Which of these 12 single layers that contain sulfur has an electron affinity of 5.85 eV, within 0.03 eV? We find out by running r2SCAN in GPAW 26.7.0 on one candidate at a time. Before these calculations, we relax the crystal structures with a different method, PBE.

We know the band gap of every candidate from earlier calculations. The table shows them.

```
candidate    band gap (eV)
HfS2                  1.65
Zr2Hf2Se3S5           1.11
Al2Ge2S5              0.15
HfSeS                 1.14
V3ReS8                0.35
ZrS2                  1.53
SnS2                  1.90
PtSnS4                1.48
Bi2S3                 1.37
TiS2                  0.27
GaInS2                2.28
ZrHfSe2S2             0.86
```

If we look at earlier results for single layers that contain sulfur, a larger band gap mostly comes with a smaller electron affinity. We choose the next candidate with that in mind. We start with Bi2S3, and its electron affinity comes out at 5.31 eV. Too low. We move to a smaller band gap and take V3ReS8, whose band gap is 0.35 eV. It gives 5.85 eV. So this is the crystal we are looking for, and we stop after two runs.